Which of the films with (0001) faces has the wanted work function

There are 16 films with (0001) faces to choose from. The target is a work function of 4.96 eV, with a tolerance of 0.05 eV. The candidates are calculated one after another with PBEsol in GPAW. We begin with known values. The following table gives the mean nearest-neighbour distance of each candidate from earlier calculations.

```
candidate       crystal structure                     film  mean nearest-neighbour distance (Å)
CrSn2(0001)                P6_222                    7.4 Å                               2.8177
Ti11Nb2(0001)                   –  12 Å, Nb at the surface                               2.6204
Ti3In(0001)              P6_3/mmc                    7.1 Å                               2.8489
Cu3Au2(0001)                    –  10 Å, Au at the surface                               2.5199
RbMo3Te3(0001)             P6_3/m                    6.9 Å                               2.7850
Ti(0001)                      hcp                   20.9 Å                               2.7843
Cu(0001)                      hcp                   10.3 Å                               2.5246
TiTa2(0001)                 P-3m1                   11.3 Å                               2.6778
Ti3Al(0001)              P6_3/mmc                    9.2 Å                               2.7449
TaCo3(0001)                  R-3m                   16.4 Å                               2.4668
ZnAg2(0001)                     –   7 Å, Ag at the surface                               2.6120
NbMo3(0001)                  R-3m                    5.5 Å                               2.5354
ScSn3(0001)              P6_3/mmc                   11.3 Å                               3.0909
NbSi2(0001)                P6_422                    4.4 Å                               2.5647
YGa3(0001)               P6_3/mmc                    9.0 Å                               2.7995
FeRh(0001)                      –   9 Å, Fe at the surface                               2.5453
```

The choice of candidate follows earlier results. For films with (0001) faces, the work function mostly falls as the mean nearest-neighbour distance rises.

First, NbMo3(0001) is calculated. The result is 3.92 eV.

This is too low. The next choice is TaCo3(0001), which has a smaller mean nearest-neighbour distance of 2.4668 Å. Its result is 5.12 eV.

Following a linear estimate, the target should lie at a mean nearest-neighbour distance of about 2.4759 Å. No remaining crystal is closer to this than Cu3Au2(0001), at 2.5199 Å. Its result is 5.02 eV.

This result is too high. So the next candidate should have a larger mean nearest-neighbour distance. I chose Cu(0001), with a mean nearest-neighbour distance of 2.5246 Å. It gives 4.95 eV.

The target of 4.96 eV is met within the tolerance. The search over crystals took four runs.